The biaxial strain in the (001) plane that gives Fe3CoNi8 (Pmmm) a chosen mean nearest-neighbour distance

At what biaxial strain in the (001) plane does the mean nearest-neighbour distance of Fe3CoNi8 (Pmmm) come to 2.4827 Å, within a tolerance of 0.0040 Å? Calculations with MEAM in LAMMPS are used to find out. Calculations for this entry are available only at -3.6, -2.4, -1.2 and 0 %.

A first calculation at 0 % returns 2.5076 Å. So far the result is too high. It is known that stretching a crystal usually moves its atoms apart, so -2.4 % is the natural next step, and it gives 2.4505 Å. By a linear estimate from the last two runs, the target should lie near -1.0 %. Using the closest available setting, -1.2 %, gives 2.4806 Å. With this the result falls inside the tolerance, so no further runs are needed.

Below, the same runs are set out one per row, following the order in which they were made.

<table>
<tr><th>strain (%)</th><th>mean nearest-neighbour distance (Å)</th></tr>
<tr><td>0</td><td>2.5076</td></tr>
<tr><td>-2.4</td><td>2.4505</td></tr>
<tr><td>-1.2</td><td>2.4806</td></tr>
</table>